Using CP2K 2026.2 with PBEsol, candidates among 10 crystals that contain hafnium are calculated one by one until one has a formation energy of −3.24 eV/atom, within 0.10 eV/atom. From previous calculations, the volume per atom of each candidate is listed below.

| candidate | structure | volume per atom (Å³) |
|---|---|---|
| HfAl2MoO8 | Cm | 11.97 |
| HfTiO4 | R-3m | 9.85 |
| HfRhSi | P-62m | 15.45 |
| ZrHf2GeO8 | I-42m | 10.78 |
| Zr3HfSi2Ge2 | Pm | 17.93 |
| Hf2V | P-3m1 | 19.23 |
| HfGe2SnO8 | P2 | 10.85 |
| HfNb3Si4 | Pmmn | 16.02 |
| ZrHf2Pb3O9 | Amm2 | 14.25 |
| ZrHf2TiSe8 | I-42m | 23.05 |

Earlier results for crystals that contain hafnium show that those with a larger volume per atom mostly have a higher formation energy. This guides the choice.

Run 1 is HfAl2MoO8. Result: −2.78 eV/atom.

To bring the value down, ZrHf2GeO8 is chosen (volume per atom 10.78 Å³, smaller). Result: −3.16 eV/atom.

This crystal fits the target, and the search ends after two runs.